Which of these 11 crystals of two elements has a mean nearest-neighbour distance of 2.731 Å, within 0.030 Å? We calculate the mean nearest-neighbour distance one candidate at a time, using PET-OMat-S in UPET. The search starts from the known mean atomic mass of each crystal, listed here.

```
candidate     structure  mean atomic mass (u)
BaSb2            P2_1/m                126.95
Ru3Mo        Cu3Au type                 99.79
Co6Cu             P-3m1                 59.59
K2O        antifluorite                 31.40
Sr4Bi3            I-43d                139.63
Mn2O3              R-3c                 31.57
Al7Ni              Fmmm                 30.95
Ge5Sn              Imm2                 80.31
Ni3Cu              Cmmm                 59.91
CuPt          CsCl type                129.31
LiHg          CsCl type                103.77
```

Earlier results for crystals of two elements show that a higher mean atomic mass mostly goes with a larger mean nearest-neighbour distance. This guides the choice. The first run is on Co6Cu. It gives 2.455 Å. Too low. We choose Ru3Mo, with a higher mean atomic mass of 99.79 u. It gives 2.723 Å. The target was 2.731 Å. This crystal meets it, so the search stops.